### Finding a suitable elastic constant C44 among crystals of four elements

Among 9 crystals of four elements, we search for one whose elastic constant C44 equals 70 GPa to within 2 GPa. Each candidate is calculated in turn with PBE in the unnamed plane-wave code. The mean nearest-neighbour distance of every candidate is already known from earlier calculations and is collected below.

```
candidate    structure  mean nearest-neighbour distance (Å)
Mg2ZrTiS6           R3                                2.477
Al3GaIn2N6        P3m1                                1.949
Al3GaIn2As6       P3m1                                2.513
Mg2Cd2TeSe3       P3m1                                2.651
Al6As3P2N         P31m                                2.215
HfTiSi2O8        I-4m2                                1.710
Mg2SiGeO6           R3                                1.867
Zn6TeSe4S         P3m1                                2.470
Al3GaIn2P6        P3m1                                2.414
```

Earlier results for crystals of four elements show that those with a larger mean nearest-neighbour distance mostly have a lower elastic constant C44. This trend guides the choice among the candidates.

Starting with Al3GaIn2P6, we obtain an elastic constant C44 of 33 GPa. This is too low, so a crystal with a smaller mean nearest-neighbour distance is chosen next: Al3GaIn2N6, with a mean nearest-neighbour distance of 1.949 Å. It gives 69 GPa. That crystal meets the target within the tolerance, so the search concludes here, having taken two runs.